## Search over strain along [100] under uniaxial stress for a given density of SiO2 (rutile)

The question is which strain along [100] under uniaxial stress brings the density of SiO2 (rutile) to 4.408 g/cm³, with a tolerance of 0.006 g/cm³. It is answered with BKS calculations in LAMMPS. Results can be obtained for -3, -1.5, 0, +1.5 and +3 %, and for no setting in between or beyond.

The search begins at 0 %, which gives 4.362 g/cm³. The value so far is too low. Since stretching a crystal usually lowers its density, the next setting is -1.5 %, which gives 4.394 g/cm³. Continuing in the same direction, the next run is at -3 % and yields 4.425 g/cm³. None of the available settings reaches 4.408 g/cm³ within the tolerance. The target lies between the results of the adjacent settings -3 % and -1.5 %, and -1.5 % is the closer of the two at 4.394 g/cm³. Linear interpolation gives an estimate of about -2.2 %.